# Searching crystals of space group R3 for a given band gap

Out of 15 crystals of space group R3, which one has a band gap of 0.56 eV, within 0.10 eV? We calculate band gap one candidate at a time with PBE in CP2K. All structures had already been relaxed with PBEsol before these calculations. We start from the mean atomic mass of each candidate, which is already known:

| candidate | mean atomic mass (u) |
|---|---|
| MnGa3Co3Pb | 81 |
| NaLiHfMoO6 | 40 |
| ZnCdGeSnO6 | 47 |
| BaHfFe2O6 | 52 |
| TaCr2AlSe6 | 79 |
| ScGaIn2O6 | 44 |
| ScAlGaInSe6 | 73 |
| Mn3TeO6 | 39 |
| TiMnCr2O6 | 30 |
| ScFe2BiO6 | 46 |
| Na2HfMoO6 | 42 |
| Li7SbO6 | 19 |
| TiWH2O6 | 33 |
| Hf3Ge3N8 | 62 |
| ScTiRuBiO6 | 50 |

Looking at earlier results for crystals of space group R3, we see that a higher mean atomic mass usually comes with a smaller band gap. That tells us where to look.

Our first calculation is for Na2HfMoO6, and it gives 1.86 eV. Since the result is above the target, we pick Hf3Ge3N8 with its higher mean atomic mass of 62 u. That gives 1.31 eV. The value being too high, the search turns to ScAlGaInSe6, which has a higher mean atomic mass (73 u). Its calculated value is 0.56 eV. This one meets the target of 0.56 eV within the tolerance, which makes it the crystal we were after.